Finding the number of layers that gives SnS2 (P6_3mc) the wanted minimum direct gap

Question: which number of layers brings the minimum direct gap of SnS2 (P6_3mc) to 1.58 eV, within 0.02 eV? We use PBE+D3(BJ) calculations in VASP to find out. Pick the setting from this list: 1, 2, 3 and 4 layers. Other values cannot be run.

At 1 layer, the first run gives 1.83 eV. The result of the first run, at an end setting, is too high. This leaves settings on one side only. So 3 layers is the next choice. It gives 1.58 eV. We are close enough to 1.58 eV now, so we stop. In total we made two runs.